Using AM05 in SIESTA, I compute the electron affinity of one candidate after another among 8 films that contain tellurium until one is at 4.13 eV to within 0.04 eV. Geometries: relaxed earlier with PBEsol, then kept fixed for these calculations.

I collected the band gap of the candidates from earlier calculations:

```
candidate           crystal structure    film  band gap (eV)
SnPb2TeSe2(010)                  Imm2  12.4 Å          0.755
YInTeSe(11-20)                    R3m   4.2 Å          1.762
ScZn2Te3H(11-20)                P-6m2   3.9 Å          0.814
CdHg2Te3(010)                    Imm2   6.9 Å          1.393
Cd2Hg2Te3Se(11-20)               P3m1  11.3 Å          1.083
Ge3TeSeS(11-20)                  P3m1   5.9 Å          0.630
Cd3Te2Se(100)                   I-4m2   4.5 Å          2.107
GaCuTeS(11-20)                    R3m   4.0 Å          1.808
```

From what I have seen before for films that contain tellurium, the electron affinity tends to fall as the band gap rises. I pick candidates on that basis.

First run: YInTeSe(11-20), with an electron affinity of 3.02 eV.

That falls short, so I went to a smaller band gap with Ge3TeSeS(11-20) (0.630 eV): 4.11 eV.

That matches 4.13 eV within tolerance, so I have my crystal.